**Control of the maximum zone-centre vibration frequency of GaAs (zinc blende) by share of Ga replaced by Al**

The target is a maximum zone-centre vibration frequency of 260 cm⁻¹ ± 6 cm⁻¹ for GaAs (zinc blende). The required share of Ga replaced by Al is found from PBE runs in GPAW 26.7.0. The accessible settings are restricted to 0, 25, 50, 75 and 100 %.

Starting at 75 % gives 364 cm⁻¹. A second point is needed, as the value is too high and its trend unknown. At 25 %, it is 343 cm⁻¹.

Continuing beyond the last setting to 0 % gives 258 cm⁻¹. This is within tolerance of the target, and no further runs are needed. By interpolation, the value 260 cm⁻¹ itself corresponds to about 0.6 %.